The target is a mean nearest-neighbour distance of 2.0442 Å for AlMoN2 (P-3m1), with a tolerance of 0.0007 Å. Runs with PET-MAD-S 1.6 in UPET are made at different values of the pressure until it is met. The accessible settings are limited to 0, 1.5, 3 and 6 GPa.

Starting at 0 GPa, the calculation returns 2.0481 Å.
So far the value is too high. The relevant fact is that pressure usually brings the atoms closer together. Accordingly, 3 GPa is tried next. Its result is 2.0410 Å.
A straight line through the last two runs reaches the target at about 1.6 GPa. The nearest available setting is 1.5 GPa, which gives 2.0445 Å.
With this value the target is reached within the tolerance. The search is complete.